### Looking for the right minimum direct gap among crystals of space group P3m1

The search here runs through 12 crystals of space group P3m1, looking for a minimum direct gap of 2.313 eV within 0.060 eV. Each candidate is calculated in turn with B3PW91, using PySCF. Before these calculations, the crystal structures had been relaxed with PBE+D3(BJ).

Already on hand for all candidates is the mean atomic mass, given below.

```
candidate  mean atomic mass (u)
ZrSeS                     67.42
In2Se2S                   83.93
SiPbP2                    74.31
Al4Te2SeS                 59.27
Cd2AsI                   106.66
LaAlTe3                  109.74
HfSeS                     96.51
SnPbP2                    96.96
LaInTe3                  127.31
SnSeS                     76.58
LaScTe3                  113.33
LaGaTe3                  118.29
```

Guided by earlier results for crystals of space group P3m1, the search relies on the finding that those with a higher mean atomic mass mostly show a smaller minimum direct gap.

First up is SnPbP2, with a result of 1.751 eV. Since the value is below the target, SnSeS follows, its mean atomic mass of 76.58 u being lower. It returns 2.312 eV. This is the crystal the search was looking for, found after two runs.